Finding the pressure at which Ta2NbCo9 (P4/mmm) reaches the wanted volume per atom

Using PBEsol in GPAW, we search for the pressure at which the volume per atom of Ta2NbCo9 (P4/mmm) equals 11.06 Å³ within 0.03 Å³. Calculations can be run at 0, 5, 10 and 15 GPa and at no other settings.

We start at 0 GPa and obtain 11.61 Å³. So far the result is too high, and pressure lowers the volume per atom. The search therefore moves to 5 GPa, giving 11.41 Å³. A straight line through the last two runs reaches the target at about 13.8 GPa. The nearest available setting, 15 GPa, gives 11.05 Å³. That lies within tolerance of the target of 11.06 Å³. The search ends after three runs.